Finding the strain along [001] under uniaxial stress that gives CaZrIn10Rh2 (Pmmm) a set density

This section looks at the density of CaZrIn10Rh2 (Pmmm). We look for the strain along [001] under uniaxial stress where it equals 7.687 g/cm³, within 0.005 g/cm³. All runs use optB88-vdW in CP2K. The runs are limited to -3.6, -2.4, -1.2 and 0 %.

At 0 %, the first run gives 7.584 g/cm³. It is known that stretching a crystal usually lowers its density. The current value is too low, so the next setting was −1.2 %. This run gave 7.621 g/cm³. From the last two runs, a straight line puts the target near −3.3 %. We use −3.6 %, which is nearest. This gives 7.690 g/cm³. This is within the tolerance, and the search is finished.